Using r2SCAN in GPAW, we work through 11 crystals that contain rubidium, one at a time, in search of a formation energy of −2.38 eV/atom within 0.07 eV/atom.

For each candidate, the mean nearest-neighbour distance is already known from earlier calculations:

<table>
<tr><th>candidate</th><th>structure</th><th>mean nearest-neighbour distance (Å)</th></tr>
<tr><td>RbAgF3</td><td>I4/mcm</td><td>2.324</td></tr>
<tr><td>Rb2NbVO6</td><td>Fm-3m</td><td>2.109</td></tr>
<tr><td>Rb3SbBr6</td><td>Fm-3m</td><td>3.121</td></tr>
<tr><td>Rb2WCl6</td><td>Fm-3m</td><td>2.626</td></tr>
<tr><td>RbBi2</td><td>cubic Laves</td><td>3.605</td></tr>
<tr><td>CsRbMgSe2</td><td>P-4m2</td><td>3.034</td></tr>
<tr><td>RbAuTe</td><td>P6_3/mmc</td><td>3.086</td></tr>
<tr><td>Rb3Sr</td><td>Cu3Au type</td><td>4.869</td></tr>
<tr><td>RbBr</td><td>rock salt</td><td>3.462</td></tr>
<tr><td>RbGeI3</td><td>R3m</td><td>3.008</td></tr>
<tr><td>RbWN2F</td><td>P4/mmm</td><td>2.180</td></tr>
</table>

The choice follows a trend from earlier results for crystals that contain rubidium: where the mean nearest-neighbour distance is larger, the formation energy is mostly higher as well.

Our first calculation, for RbAuTe, gives a formation energy of −0.78 eV/atom.

To bring the result down, we take a crystal with a smaller mean nearest-neighbour distance, namely RbWN2F at 2.180 Å. Its result is −0.87 eV/atom.

The value exceeds the target, so we move to Rb2NbVO6, whose mean nearest-neighbour distance of 2.109 Å is smaller. It gives −2.41 eV/atom.

With this value within the tolerance, the search has found its crystal after three runs.